Using LDA in VASP, we go through 10 crystals of space group P1 one at a time, looking for a band gap of 0.5 eV within 0.1 eV. The geometries come from an earlier relaxation with PBE+D3(BJ).

The mean atomic mass is already known for every candidate, as listed below.

```
candidate	mean atomic mass (u)
SbI3Cl7F	64
Se2S7	42
Si2Se3S	54
ZrBr3Cl	73
Se5S4	58
PtSeS	102
SbI3Cl3F5	59
Zr2Br3Cl5	60
Sb4Te3SeS2	101
Se8S	74
```

Earlier results give a guide for crystals of space group P1: when the mean atomic mass is higher, the band gap is mostly smaller. We begin with Zr2Br3Cl5, which gives 3.0 eV. That is too high, so next we take a crystal with a higher mean atomic mass: PtSeS, whose mean atomic mass is 102 u. It gives 0.0 eV. The last two results, joined by a straight line, suggest a mean atomic mass of about 95 u. Nearest among the rest is Sb4Te3SeS2 with 101 u, and it comes out at 0.2 eV. The value is too low. Going to a lower mean atomic mass, the next candidate is Se8S at 74 u, giving 0.5 eV. That matches 0.5 eV within the tolerance, so this crystal is our answer.